## Finding the biaxial strain in the (001) plane that gives ScN (rock salt) a chosen volume per atom

At which biaxial strain in the (001) plane does the volume per atom of ScN (rock salt) reach 10.96 Å³, within 0.02 Å³? Calculations with PET-MAD-S 1.6 in UPET answer this. Runs can be made at -2.25, -1.5, -0.75 and 0 % only.

At -2.25 %, the first result is 10.83 Å³. So far the value was too low. The search moved to -1.5 % because stretching a crystal usually gives it more volume. This run gave 10.96 Å³. This is close enough to the target. The search took two runs in all.